Here I determine, with HSE06+D3(BJ) calculations in the unnamed plane-wave code, the biaxial strain in the (0001) plane at which ZnBeS2 (R3m) has a band gap of 3.933 eV within 0.010 eV. Before these calculations, the structures were relaxed with PBEsol. I can give results for 0, +1, +2 and +3 % only, since these are the settings at which runs are possible.

I start at 0 %, which gives 3.833 eV. The first run uses the setting at one end of the range and gives a value that is too low. Only settings on one side remain, so +2 % comes next. It gives 4.020 eV. The last two runs, joined by a straight line, point to about +1.1 %. I take +1 % as the nearest setting and obtain 3.935 eV. That is close enough to the target of 3.933 eV, and the search ends here.